## Screening of crystals of three elements for a target effective hole mass

An effective hole mass of 0.849 mₑ, within 0.020 mₑ, is the target for a search among 10 crystals of three elements. Each candidate is calculated in turn with PBE in the unnamed code.

The table below lists the band gap of each candidate, taken from earlier calculations.

| candidate | band gap (eV) |
|---|---|
| Si2SnC3 (Cm) | 0.9 |
| B6P5N (P31m) | 0.9 |
| Ag3IBr2 (P-3m1) | 0.6 |
| ScInN2 (Fd-3m) | 1.6 |
| SrCaO2 (R-3m) | 3.4 |
| La4Se3N2 (Pnnm) | 1.1 |
| HfSi4C5 (P3m1) | 1.1 |
| MgHgS2 (P-4m2) | 1.1 |
| CsInCl3 (Fm-3m) | 1.6 |
| SnPN3 (Amm2) | 1.3 |

Earlier results for crystals of three elements show that those with a larger band gap mostly have a larger effective hole mass. For crystals of three elements, this is used to guide the choice.

A value of 0.449 mₑ is calculated for the first candidate, Si2SnC3. As the last value lies below the target, ScInN2, with a larger band gap of 1.6 eV, follows. It yields 0.643 mₑ. With the result too low, SrCaO2 is calculated next, as its band gap of 3.4 eV is larger. The value obtained is 0.854 mₑ. This result is close enough to 0.849 mₑ, and the crystal is taken as the one sought. In total, three runs were made.